Search among crystals that contain indium for a given Young's modulus

Question: which of 13 crystals that contain indium has a Young's modulus of 158 GPa, within 8 GPa? The Young's modulus is calculated with PET-OMAD-S in UPET, one candidate at a time. The formation energy of each candidate, known from earlier calculations, is listed below.

| candidate | formation energy (eV/atom) |
|---|---|
| AlInTe2 (I4/mcm) | -0.3472 |
| InBN2 (I-42d) | -0.3894 |
| ScAlInN3 (Cc) | -1.0787 |
| Sc2AlGaIn2N6 (Cm) | -0.9244 |
| Al3In3AsP5 (Cm) | -0.3547 |
| AlInSbAs (Pmm2) | -0.1746 |
| YInN2 (P2_1/m) | -0.8533 |
| AlGa2In3Sb6 (Cm) | -0.0831 |
| AlIn3SbN3 (Pmm2) | -0.0048 |
| GaIn2As3 (I-4m2) | -0.2193 |
| In2HgSe4 (I-4) | -0.4366 |
| Al2Ga3InP6 (P1) | -0.4149 |
| YScIn4N6 (Cm) | -0.5682 |

For crystals that contain indium, earlier results indicate that the Young's modulus is mostly lower when the formation energy is higher. This is used to select candidates. First, Al3In3AsP5 is calculated, giving 87 GPa. The value is below the target. The next candidate, YScIn4N6, has a lower formation energy (-0.5682 eV/atom) and gives 110 GPa. A straight line through the previous two results gives a formation energy of about -1.0138 eV/atom for the target. Next is ScAlInN3 (-1.0787 eV/atom), the nearest remaining, with 163 GPa. This is within the tolerance of the target, so this crystal is the one sought.